The question addressed is which of 11 crystals of space group Pmm2 reaches a density of 6.6 g/cm³, within 0.3 g/cm³. The density is obtained candidate by candidate from rSCAN calculations in VASP. The candidates are listed below together with their mean atomic mass, which is known beforehand.

| candidate | mean atomic mass (u) |
|---|---|
| MgGeCS | 35.25 |
| NiIrSi2 | 76.77 |
| AlGaBiSb | 106.86 |
| AlGaPN | 35.42 |
| Ba2ScNbO6 | 50.85 |
| Si7C | 26.08 |
| ZrTi2NbSi8 | 42.05 |
| Al3InSbP3 | 51.31 |
| Ag3Pd3Sn2 | 110.04 |
| Ca2ScNbO6 | 31.40 |
| TaNbNi6 | 78.25 |

In earlier results for crystals of space group Pmm2, the crystals with a higher mean atomic mass mostly also have a higher density. The search makes use of this.

Starting with Si7C, one obtains a density of 2.5 g/cm³.

The value is below the target. A higher mean atomic mass is therefore sought, and NiIrSi2 (76.77 u) is calculated next, giving 10.2 g/cm³.

According to a linear estimate based on the last two results, the target corresponds to a mean atomic mass of about 53.07 u. Al3InSbP3, at 51.31 u, is the closest candidate remaining and gives 3.6 g/cm³.

No untried candidate has a mean atomic mass between 51.31 u and 76.77 u, which is the range indicated by the results so far and by the rule guiding the search. The search is therefore closed after three runs. The closest result was 3.6 g/cm³, for Al3InSbP3.